This section seeks, among 11 crystals that contain indium, one whose formation energy is -0.25 eV/atom within 0.03 eV/atom. Each candidate is calculated in turn with PET-OMAD-S in UPET.

Earlier calculations give the mean nearest-neighbour distance of each candidate, as listed below.

| candidate | structure | mean nearest-neighbour distance (Å) |
|---|---|---|
| Na8MgIn3Pb4 | P-6m2 | 3.161 |
| ScAlInAs3 | Imm2 | 2.547 |
| In2AgAsSe2 | I-4m2 | 2.612 |
| In3Ru2Pb | Fmmm | 2.752 |
| AlInAsP | Pmm2 | 2.450 |
| Al7InSb7As | Cm | 2.612 |
| Y2AlInN4 | Pmm2 | 2.237 |
| Al2GaIn2SbAs4 | Cm | 2.508 |
| GaIn2N3 | Cmc2_1 | 2.020 |
| Al2GaInN4 | Aem2 | 1.931 |
| AlIn4P5 | Cm | 2.472 |

Earlier results for crystals that contain indium show that those with a larger mean nearest-neighbour distance mostly have a higher formation energy. This guides the choice among the candidates.

1. Starting with Al7InSb7As, the calculation gives -0.14 eV/atom.
2. With the value too high, Al2GaIn2SbAs4 follows, having a smaller mean nearest-neighbour distance of 2.508 Å. It gives -0.25 eV/atom.

Here the tolerance is met, and this crystal is the one that was looked for.